For Ba2YNbO6 (Fm-3m), we search for the biaxial strain in the (110) plane that brings the volume per atom to 15.073 Å³, within 0.030 Å³. Each run uses PBE in VASP. Only the settings -1.5, -0.75, 0, +0.75 and +1.5 % are available for a run, and the search stays within them.

The search begins at +1.5 %, which gives 15.663 Å³.

At this point the value is too high. The next run uses +0.75 %, because stretching a crystal usually gives it more volume, and it gives 15.519 Å³.

Drawing a straight line through the last two results, we expect the target at about -1.57 %. The closest setting we can use is -1.5 %, which yields 15.084 Å³.

The search ends here, since the result matches 15.073 Å³ within the tolerance.